## Setting the electron–phonon coupling constant of GaRu (CsCl type) through the biaxial strain in the (110) plane

I search for the biaxial strain in the (110) plane that gives GaRu (CsCl type) an electron–phonon coupling constant of 0.662, within 0.020. The runs use PBEsol in the unnamed plane-wave code. Keep in mind that the setup allows -1, 0, +1 and +2 % and nothing else.

My first run is at 0 %. It gives 0.568. Too low so far, and one point does not show which way to move. A second run at +1 % gives 0.618. From the last two runs, a linear estimate gives about +1.9 %. The nearest available setting is +2 %, and there I get 0.722. Although 0.662 falls between the results for the neighbouring settings +1 % and +2 %, neither of them comes within the tolerance, so the search ends without a match. Of the two, +1 % comes closest with 0.618, and interpolating linearly between them puts the target near +1.4 %.